### Screening crystals that contain zinc for a target value of band gap

The task is to find one of 12 crystals that contain zinc whose band gap is 4.267 eV, within 0.100 eV. The band gap is obtained from calculations with PBE0@PBE in GPAW, made for a single candidate at a time. The crystal structures used here had been relaxed beforehand with PBE. The mean atomic mass is already known for every candidate and is listed in the table below.

```
candidate       structure  mean atomic mass (u)
K2Zn3P2I2            Ima2                 65.56
Zn4SeS3              P3m1                 54.58
ZnCd2Te3            I-4m2                112.17
Zn4TeSe3            P-43m                 78.25
Mg3ZnO4              C2/m                 25.29
ZnCdSn2O6              Cm                 51.12
ZnAlInO4              R3m                 38.74
ZnCdSn2O6              R3                 51.12
ZnCdSe2             P-4m2                 83.93
ZnCdTe2              Pmm2                108.25
MgZnCd6Hg2Te10         Pm                122.07
Li3Zn2SbO6           C2/m                 30.78
```

Earlier results for crystals that contain zinc show that those with a higher mean atomic mass mostly have a smaller band gap. This guides the choice among the candidates.

For the first candidate, ZnCdSe2, the band gap is found to be 2.235 eV. To raise the result, a crystal with a lower mean atomic mass is chosen, namely Li3Zn2SbO6 at 30.78 u, and it yields 5.008 eV. The value is above the target, and the next candidate is therefore ZnCdSn2O6 (Cm), whose mean atomic mass of 51.12 u is higher. Its result is 3.264 eV. A linear estimate through the last two points gives a mean atomic mass of about 39.42 u for the target. The remaining candidate closest to this is ZnAlInO4, with 38.74 u, and the calculation gives 4.322 eV. The value lies within the tolerance, so this is the crystal the search was meant to find.